**Biaxial strain in the (0001) plane and the density of GaAlN2 (P3m1)**

The target was a density of 4.592 g/cm³, within 0.007 g/cm³, for GaAlN2 (P3m1), to be reached by choosing the biaxial strain in the (0001) plane. The calculations were done with PBE in VASP. The settings open to the runs were limited to -1, -0.5, 0, +0.5 and +1 %.

The starting point was +1 %, where the value came out as 4.557 g/cm³. At this point the result was too low. It is known that stretching a crystal usually lowers its density, so the search moved to 0 %. This gave 4.623 g/cm³. The straight line through the two latest points met the target at about +0.47 %. At +0.5 %, the nearest available setting, the result was 4.591 g/cm³. That value was close enough to 4.592 g/cm³, and the search stopped there, having taken three runs.

All runs described above are listed below in the order in which they were carried out.

```
strain (%)  density (g/cm³)
1                     4.557
0                     4.623
0.5                   4.591
```